Here I looked for the share of Si replaced by Ge that gives LiGaSi (half-Heusler) a Young's modulus of 77.35 GPa, allowing a deviation of 2.00 GPa. All runs used PET-OMat-S in UPET 0.3.1. Since the calculations can only be done at 0, 25, 50, 75 and 100 %, the question really comes down to which of these settings gets closest.

The first run, at 50 %, gives 100.45 GPa. That is too high, and one run alone does not tell which way to go, so the second run is at 0 %. It gives 113.59 GPa. That was the wrong direction. On the other side, at 75 %, the value is 87.89 GPa. The value moved toward the target, though not far enough. Going further, to 100 %, gives 76.15 GPa. That is within the tolerance, so the search stops here.